For SrS (rock salt), which pressure gives a minimum direct gap of 2.643 eV, to within 0.010 eV? Calculations with PBEsol, run in Quantum ESPRESSO 7.5, will tell us. Calculations are possible at 0, 1.5, 3 and 6 GPa, but not at any setting in between.

Starting at 0 GPa, we obtain 2.771 eV.

At the extreme setting the value is too high. With no setting further out to try, the search has to continue on the opposite side, and 1.5 GPa is the next candidate. Its result is 2.709 eV.

A straight line through the last two runs reaches the target at about 3.1 GPa. The nearest available setting is 3 GPa, which gives 2.648 eV.

That is within the tolerance, so the search finishes after three runs.